Finding the thickness of a film with (010) faces that gives WMo (Cmmm) a prescribed surface energy

For WMo (Cmmm), the surface energy depends on the thickness of a film with (010) faces. The aim is to find the setting that gives 3.026 J/m² within a tolerance of 0.004 J/m², and PBE calculations in VASP are used for this. It is assumed that runs are possible at 6.7, 9, 11.2 and 13.5 Å and at no other settings.

The search is begun at 11.2 Å, where 3.016 J/m² is found. The value falls short of the target, but one run does not show which way to go. A further run at 13.5 Å is made, and 2.999 J/m² is obtained. The result moved away from the target. A run is therefore made on the other side, at 9 Å, and 3.026 J/m² is obtained. Since this lies within the tolerance, no further run is needed.